Step by step: matching a target in-plane Young's modulus among sheets that contain iodine

We have 13 sheets that contain iodine, and we want to find one with an in-plane Young's modulus of 13.4 N/m, within 1.0 N/m. The in-plane Young's modulus is calculated with PBEsol in VASP 6.6.1, one candidate at a time.

Earlier calculations give us the mean nearest-neighbour distance of every candidate. These values are collected in the following table.

| candidate | mean nearest-neighbour distance (Å) |
|---|---|
| BaIBr | 3.27 |
| GeI2 | 2.98 |
| InBiPI | 2.86 |
| CdI2 | 2.98 |
| PbIBr | 3.09 |
| ScTeI | 2.87 |
| LiIO4 | 1.82 |
| PbI2 | 3.21 |
| SnIBr | 3.04 |
| MnI2 | 2.86 |
| MgI2 | 2.91 |
| Ge2Sn2P2IBr | 2.60 |
| SnI2 | 3.16 |

Earlier results for sheets that contain iodine show that those with a larger mean nearest-neighbour distance mostly have a lower in-plane Young's modulus. We can use this to guide our choice among the candidates.

1. To begin, we calculate InBiPI and obtain an in-plane Young's modulus of 45.5 N/m.
2. Since the value exceeds the target, the next candidate should have a larger mean nearest-neighbour distance. The calculation for BaIBr, whose mean nearest-neighbour distance is 3.27 Å, gives 12.1 N/m.
3. If we draw a straight line through the last two results, it reaches the target at a mean nearest-neighbour distance of roughly 3.25 Å. The closest remaining candidate is PbI2 (3.21 Å), which gives 13.4 N/m.

We can stop here: this crystal meets the target of 13.4 N/m.